The aim is to find the pressure for which Al4GeC2 (R3m) has a lattice parameter a of 3.156 Å, to within 0.004 Å. Calculations with LDA, carried out in VASP 6.6.1, serve this purpose. Only the settings 0, 4, 8, 12 and 16 GPa are accessible to calculation.

An initial calculation at 0 GPa yields 3.188 Å. It is known that pressure usually shortens the lattice parameters. As the value at this stage is too high, the search proceeds to 8 GPa, which gives 3.153 Å. With this result the target of 3.156 Å is met within the tolerance, and the search is complete.